Find the strain along [0001] under uniaxial stress for which the transverse strain of AlGa2In3N6 (P31m) is -0.73 %, to within 0.08 %. The transverse strain comes from PBEsol calculations in VASP 6.6.1. The available settings are -3, -1.5, +1.5 and +3 %. There are no runs at any other setting.

Starting point: -1.5 %, which gives 0.41 %. We know that a crystal that is stretched in one direction usually shrinks across it. With the current value too high, that points to +1.5 %, and the run there gives -0.37 %. A linear estimate from the last two runs gives about +2.9 %. The closest available setting is +3 %, and it gives -0.71 %. That is close enough to -0.73 %, within the tolerance, so the search ends after three runs.